Calculations with HSE06 in VASP are used to find the share of S replaced by O at which BeS (zinc blende) attains a volume per atom of 7.83 Å³, to within 0.30 Å³. Runs can be carried out at 0, 25, 75 and 100 %, and at no other setting.

At 0 %, the initial run gives 14.27 Å³. The value from the first run, made at the end of the available range, is too high. The search accordingly moves to the settings that remain on one side, beginning with 75 %, which gives 8.52 Å³. The last step moved in the right direction but not far enough, so the next run is made at 100 %. It gives 6.81 Å³. No available setting meets the target within the tolerance. The target of 7.83 Å³ lies between the results for the neighbouring settings 75 % and 100 %, but neither result is close enough. The nearest is 75 %, with 8.52 Å³, and a linear interpolation between the two reaches the target at about 85 %.